The question: which of 12 sheets that contain germanium has an effective electron mass of 6.0 mₑ, within 0.1 mₑ? The effective electron mass is calculated with rev-vdW-DF2 in VASP 6.6.1, one candidate at a time.

The minimum direct gap of every candidate is known from earlier calculations. Here they are.

| candidate | form | minimum direct gap (eV) |
|---|---|---|
| Ge2PBr | single layer | 1.222 |
| GeBi2Te4 | 2 layers | 0.612 |
| Sc2Ge2S5 | single layer | 1.060 |
| TiGeO3 | single layer | 2.126 |
| GeSnBi4Te8 | 2 layers | 0.551 |
| Ge5Sn3Se4S4 | single layer | 0.967 |
| TlGeF3 | 2 layers | 3.536 |
| Ge2BiSb3Te8 | single layer | 0.558 |
| Ge3Sb2O9 | single layer | 3.975 |
| Ge2BrN | 2 layers | 1.128 |
| GeO | 3 layers | 1.430 |
| GeSnSeS | 3 layers | 1.032 |

The trend holds within sheets that contain germanium. Earlier results link a larger minimum direct gap to a larger effective electron mass in most cases. So the minimum direct gap guides the choice.

The first candidate is Ge2BiSb3Te8. Its effective electron mass comes out as 0.1 mₑ.

Too low. The next choice is Ge3Sb2O9, whose minimum direct gap is larger, at 3.975 eV. Its result is 6.0 mₑ.

This is the crystal we wanted. No further candidates are needed.